**Selecting from crystals that contain lithium by formation energy**

Which of 12 crystals that contain lithium has a formation energy of -0.463 eV/atom, within 0.100 eV/atom? The formation energy is calculated for one candidate at a time with MACE-MPA-0 in MACE. Values of the mean nearest-neighbour distance, known from earlier calculations, are listed for all candidates below.

```
candidate   structure  mean nearest-neighbour distance (Å)
Li4InAu2Sn        R3m                                 2.82
Li2TiGeO5      P4/nmm                                 1.83
NaLiFe2Sb2       P4mm                                 2.73
LiVS2           P-3m1                                 2.46
Li4TiCO6           C2                                 1.67
Li2TaNbO6       Fm-3m                                 2.15
LiNbO3           P4mm                                 1.94
LiScO2          P-6m2                                 2.06
LiLaRu2O6        Imm2                                 2.06
NaLiTa2O6        Pmm2                                 2.01
LiCo6B4         P-6m2                                 2.10
Li3GaIn2O6       C2/m                                 2.09
```

In earlier results for crystals that contain lithium, the mean nearest-neighbour distance and the formation energy mostly rise together, so that a larger mean nearest-neighbour distance tends to accompany a higher formation energy. This informs the choice of candidate. Calculation begins with NaLiTa2O6, which gives -2.806 eV/atom. Since the value falls short of the target, the next candidate has a larger mean nearest-neighbour distance. This is Li4InAu2Sn (2.82 Å), which yields -0.509 eV/atom. This crystal therefore meets the requirement, and the search concludes after two runs.